Tuning of the strain normal to the plane of AgW6 (Fmmm) by biaxial strain in the (100) plane

For AgW6 (Fmmm), the biaxial strain in the (100) plane giving a strain normal to the plane of 1.6 % within 0.1 % is located with PBEsol calculations in VASP 6.6.1. Results can be obtained at -1.6, -0.8, +0.8 and +1.6 % and at no intermediate or additional settings.

Starting at -0.8 %, the result is 0.8 %.

It is known that a crystal that is stretched in a plane usually gets thinner across it. With the current value too low, -1.6 % was therefore chosen next, and 1.6 % was obtained.

Since the target is reached within the tolerance, the search is complete.